A search for minimum direct gap among crystals that contain oxygen

Here we search 12 crystals that contain oxygen for a minimum direct gap of 4.029 eV, to within 0.100 eV. Each candidate is calculated in turn with G0W0@PBE, using ABINIT. Before these calculations, the crystal structures were relaxed with PBEsol.

For every candidate, the mean atomic mass is known in advance, as the table shows.

```
candidate	mean atomic mass (u)
Li2O (antifluorite)	10
HfTiO4 (P-4m2)	48
SnO2 (P4_2/mnm)	50
LaAlO3 (P3m1)	43
NaNbO3 (Amm2)	33
HfTiO4 (P4/mmm)	48
LaAlO3 (cubic perovskite)	43
Cu3AgO2 (R-3m)	55
NbInO4 (P-4m2)	45
BSbO4 (I-4)	33
TiO2 (I4_1/amd)	27
Y2O3 (P-3m1)	45
```

Previous results for crystals that contain oxygen point to a simple pattern. Where the mean atomic mass is higher, the minimum direct gap is mostly smaller, and the search follows that. First up is LaAlO3 (cubic perovskite), which gives 4.783 eV. Too high, so the next pick has a higher mean atomic mass. That is HfTiO4 (P-4m2), at 48 u, and it comes out at 4.000 eV. That matches 4.029 eV closely enough, so this crystal is the one.